The transverse speed of sound was to come to 2.82 km/s, within 0.07 km/s, for one of 8 crystals of space group R3m that contain nitrogen. The candidates were calculated singly with PET-OMAD-S in UPET 0.3.1.

The mean atomic mass of each candidate was already known and is listed below.

```
candidate  mean atomic mass (u)
Hf3CN                     112.3
VWCN                       65.2
CdSnN2                     64.8
YSc2Al2N5                  30.3
InBPN                      42.7
Ga4InN5                    46.4
B5As2PN2                   26.3
Al2In3P4N                  53.6
```

The choice was guided by earlier results for crystals of space group R3m that contain nitrogen, in which a higher mean atomic mass mostly went with a lower transverse speed of sound.

1. VWCN came first and gave a transverse speed of sound of 3.59 km/s.
2. Since the value exceeded the target, Hf3CN, with its higher mean atomic mass of 112.3 u, was taken next, giving 2.79 km/s.

Its result matched 2.82 km/s within the tolerance, which made it the crystal looked for.